Calculations with MACE-MPA-0, run in MACE, are used here to find the strain along [001] under uniaxial stress that brings the density of Sr2ZrRuO6 (I4/m) to 5.698 g/cm³ within 0.004 g/cm³. Not every setting is open to calculation. Runs can be carried out at -2, -1, 0, +1 and +2 % only.

The first run, at +1 %, gives 5.689 g/cm³. The result so far is too low, and physics points the way: stretching a crystal usually lowers its density. Moving accordingly to 0 % gives 5.710 g/cm³. No available setting hits the target. Between the neighbouring settings 0 % and +1 %, the results bracket 5.698 g/cm³ without either being close enough. Of the pair, +1 % comes nearest, at 5.689 g/cm³. Drawing a straight line between the two results suggests the target would be met at about +0.6 %.